**Tuning GeSn2C (P-4m2) to a target lattice parameter a by way of the pressure**

This search looks for the pressure that brings the lattice parameter a of GeSn2C (P-4m2) to 3.84 Å, within 0.01 Å, using r2SCAN in GPAW 26.7.0. Runs are possible only at 0, 1.5, 3 and 6 GPa.

At 1.5 GPa the result is 3.90 Å. Next run: 3 GPa, chosen because the value is too high and pressure usually shortens the lattice parameters. It gives 3.88 Å. By a straight line through the last two points, the target lies at about 6.0 GPa. The run at 6 GPa, the closest setting available, gives 3.84 Å. This is within the tolerance, so the search ends.